**Determination of the biaxial strain in the (001) plane yielding a specified in-plane stress for Li2PdH4 (I4/mmm)**

Calculations with PBE in VASP were used to find the biaxial strain in the (001) plane at which Li2PdH4 (I4/mmm) attains an in-plane stress of 2.383 GPa, within 0.300 GPa. The settings available for the runs are limited to -3, -1.5, +1.5 and +3 %.

A first run was made at +1.5 % and gave 1.280 GPa.

Because more stretching needs more tensile stress, a value that is too low indicates on which side the next setting should lie. Accordingly, +3 % was tried, with a result of 2.391 GPa. The value agrees with the target of 2.383 GPa within the tolerance, and the search was therefore stopped after two runs.